The aim here is to find, among 9 crystals that contain yttrium, one with a mean nearest-neighbour distance of 1.9900 Å to within 0.0100 Å. Each candidate is calculated in turn using LAK in VASP. The mean atomic mass is already known for each candidate and is listed below.

```
candidate,structure,mean atomic mass (u)
YAlO3,R-3c,32.78
Y2Sc2InN5,R-3m,45.26
LaYSc2O6,P3m1,41.37
Y2O3,P6/mmm,45.16
YGaN2,P4/mmm,46.66
Y2ScInN4,I-4m2,49.20
YSc2N3,I4/mmm,36.81
Y2SeO2,P-3m1,57.76
YAl10InN12,P-1,26.73
```

Earlier results for crystals that contain yttrium show that those with a higher mean atomic mass mostly have a larger mean nearest-neighbour distance, which helps guide the choice here. Our first calculation, for YGaN2, yields 2.3278 Å. The last result is too high, which points to a crystal with a lower mean atomic mass. For YAl10InN12, with 26.73 u, we get 1.9926 Å. That settles it: this is the crystal the search set out to find.